Screening films that contain barium for a prescribed ionisation energy

Which of the 13 films that contain barium has an ionisation energy of 7.021 eV? A result within 0.200 eV is accepted, and the ionisation energy is obtained for each candidate separately from PBEsol calculations in GPAW 26.7.0. The following values of the band gap are available from earlier calculations.

```
candidate,crystal structure,film,band gap (eV)
BaSrTiO4(100),I4mm,3.9 Å,2.92
Ba2Cl3F(001),–,"9 Å, F at the surface",4.91
BaCSNCl(010),P2_1/m,4.6 Å,4.14
BaSbBr(010),Fdd2,7.7 Å,0.25
BaMgGe(100),P4/nmm,4.6 Å,0.25
BaSrO2(110),P4/mmm,10.7 Å,2.05
BaSr2O3(10-10),P-3m1,9.6 Å,0.56
BaGa2As2(010),P2_1/c,14.8 Å,0.85
BaNaBi(10-10),P-62m,7.4 Å,0.29
BaHCl(100),P4/nmm,10.9 Å,3.30
BaCdPF(100),P4/nmm,6.4 Å,0.73
Ba2CdAs2(100),Cmc2_1,9.1 Å,0.53
BaSrCl4(101),P4/mmm,16.3 Å,5.11
```

Earlier results for films that contain barium show a tendency for a larger band gap to go with a higher ionisation energy, and this tendency guides the search.

The first candidate is BaNaBi(10-10), and its ionisation energy is found to be 2.880 eV. As the result is too low, BaSrCl4(101) is taken next, its band gap of 5.11 eV being larger. The calculation gives 7.120 eV. Since the target of 7.021 eV is met within the tolerance, this crystal is taken as the answer.